**Exercise: adjusting the shear strain between [001] and [010] to set the mean nearest-neighbour distance of Al5Cu3Ag2 (C2/m)**

For Al5Cu3Ag2 (C2/m), which shear strain between [001] and [010] gives a mean nearest-neighbour distance of 2.4644 Å, to within 0.0010 Å? Calculations with PET-OMAD-S, run in UPET 0.3.1, will tell us. Calculations can only be run at the following settings: 0, +2.25, +4.5 and +6.75 %.

Starting at 0 %, we obtain 2.4895 Å. At the extreme setting the value is too high. With no setting further out to try, the search has to continue on the opposite side, and +4.5 % is the next candidate. Its result is 2.4717 Å. From a straight line through the two most recent points, the target lies near +6.3 %. At +6.75 %, the nearest available setting, the result is 2.4644 Å. That is within the tolerance, so the search finishes after three runs.